The density of states near the Fermi level across crystals of space group P-6m2 that contain germanium: looking for a given value

The goal is to find which of 9 crystals of space group P-6m2 that contain germanium has a density of states near the Fermi level of 0.32 states/eV per atom, within 0.01 states/eV per atom. The density of states near the Fermi level is calculated with r2SCAN in the unnamed plane-wave code, one candidate at a time. The atomic positions and cells were relaxed with PBEsol beforehand. The table below shows the known mean atomic mass of each candidate.

| candidate | mean atomic mass (u) |
|---|---|
| Ti2Co2SiGe | 52.4 |
| Co2Pd2SiGe | 71.9 |
| Co2Pt2SiGe | 101.5 |
| Mn2ZnCoGe2 | 63.2 |
| Mn2CoRhGe2 | 69.5 |
| Mn2CoIrGe2 | 84.4 |
| Fe3Ge2 | 62.6 |
| Mn2CoRuGe2 | 69.2 |
| Co2Ni2SiGe | 56.0 |

We use a trend to guide the search. For crystals of space group P-6m2 that contain germanium, earlier results link a higher mean atomic mass to a lower density of states near the Fermi level in most cases.

For the first run, I chose Fe3Ge2. Its calculated density of states near the Fermi level is 0.54 states/eV per atom. The value lies above the target. A crystal with a higher mean atomic mass is therefore next. This is Co2Pt2SiGe, at 101.5 u. The result is 0.32 states/eV per atom. This crystal meets the target. No further candidates need to be checked.